Here is how I found the biaxial strain in the (10-10) plane at which AuPd (R-3m) has a density of 15.71 g/cm³, to within 0.02 g/cm³. All runs were done with PBEsol in GPAW. Runs are possible only at 0, +0.75, +1.5 and +2.25 %, so that is the set of settings to choose from.

I started at +1.5 % and got 15.62 g/cm³. Since the value was too low and stretching a crystal usually lowers its density, the sensible next step was 0 %. It gave 15.82 g/cm³. The last two runs, joined by a straight line, point to about +0.82 %. I ran the nearest setting available, +0.75 %, which came out at 15.72 g/cm³. Since this lies within the tolerance, the search was complete after three runs.

The runs I mentioned are gathered in the following table, in the same order as I ran them.

<table>
<tr><th>strain (%)</th><th>density (g/cm³)</th></tr>
<tr><td>1.5</td><td>15.62</td></tr>
<tr><td>0</td><td>15.82</td></tr>
<tr><td>0.75</td><td>15.72</td></tr>
</table>